**Search among crystals that contain gallium for a given formation energy**

Among 10 crystals that contain gallium, the workflow seeks one with a formation energy within 0.0200 eV/atom of −1.2893 eV/atom, calculating the formation energy with PBE in VASP for one candidate at a time.

The volume per atom of every candidate is known from earlier calculations and is listed below.

| candidate | volume per atom (Å³) |
|---|---|
| Cs3Ga4Ni (Pmmn) | 38.81 |
| Ga2B3Sb2N3 (Cm) | 13.58 |
| GaIn5Sb6 (P3m1) | 35.45 |
| AlGaIn3P5 (Cm) | 24.03 |
| Al2Ga2InAsP4 (Cm) | 22.41 |
| Ga4SbP3 (P-43m) | 22.94 |
| GaInP2 (P-4m2) | 23.54 |
| AlGaIn2N4 (Ama2) | 13.48 |
| Sc3Al2GaN6 (C2/m) | 10.22 |
| LuAlGa2Fe2 (P6/mmm) | 15.82 |

Earlier results for crystals that contain gallium indicate that those with a larger volume per atom mostly have a higher formation energy, and the search uses this.

1. First, AlGaIn2N4 is calculated. Its formation energy is −0.3627 eV/atom.
2. The result lies above the target, so the search moves to a smaller volume per atom. Sc3Al2GaN6, at 10.22 Å³, gives −1.2939 eV/atom.

The crystal therefore meets the target −1.2893 eV/atom, which completes the search.